This search sought the share of Ca replaced by Sr giving Ca (fcc) a density of 1.58 g/cm³, within 0.05 g/cm³. All runs used PBE with CP2K. Runs were possible only at 0, 25, 50, 75 and 100 %.

A first calculation at 50 % returned 2.19 g/cm³. One run above the target left the direction open, so the next was made at 0 %. It gave 1.58 g/cm³. The result fell inside the tolerance, so no further runs were made. The search took two runs.